On the mean nearest-neighbour distance of crystals that contain silicon and the choice of a crystal with a set value

The question is which of 14 crystals that contain silicon has a mean nearest-neighbour distance of 2.5638 Å, within 0.0300 Å. The mean nearest-neighbour distance is calculated with PBE in VASP 6.6.1, one candidate at a time. The mean atomic mass of each candidate is already known and is listed in the following table.

\begin{tabular}{lrr}
\hline
candidate & structure & mean atomic mass (u) \\
\hline
NiPd2PtSi4 & P-1 & 72.4 \\
TiSi5C6 & P3m1 & 21.7 \\
Si2Pb & P-6m2 & 87.8 \\
VCoNiRuSi8 & Cm & 41.2 \\
PdPtSi & P-43m & 109.9 \\
CoNiPt2Si2 & R3m & 94.0 \\
TiNiSi2Ge2 & F222 & 51.3 \\
TiSiN & I4\_1md & 30.0 \\
Ga2SiO5 & Pnma & 30.9 \\
Si2GeSn2C3 & Fmm2 & 50.3 \\
Mg2SiSnN4 & P2\_1 & 31.4 \\
LaNi2Si2 & I4/mmm & 62.5 \\
AlW6Si & Pm-3 & 144.8 \\
Zr3HfSi2Ge2 & Pm & 81.7 \\
\hline
\end{tabular}

Earlier results for crystals that contain silicon show that those with a higher mean atomic mass mostly have a larger mean nearest-neighbour distance, and this trend guided the choice.

For LaNi2Si2, the first crystal calculated, the mean nearest-neighbour distance is 2.5179 Å. Since the value falls short of the target, the next candidate is NiPd2PtSi4, whose mean atomic mass is higher at 72.4 u. Its result is 2.3917 Å. For NiPd2PtSi4, the value went in the opposite direction to that expected, so the mean atomic mass alone does not determine the outcome. As the value is below the target, CoNiPt2Si2 is chosen next for its higher mean atomic mass of 94.0 u, and it gives 2.3083 Å. The result for CoNiPt2Si2 moved away from the target, contrary to the rule of thumb, which shows that the mean atomic mass is not the only factor. As the value is below the target, PdPtSi is chosen next for its higher mean atomic mass of 109.9 u, and it gives 2.4798 Å. The result lies below the target, and the search moves to a higher mean atomic mass. For AlW6Si (144.8 u) the calculation yields 2.5534 Å. This crystal is therefore the one that was sought, and the search ended there.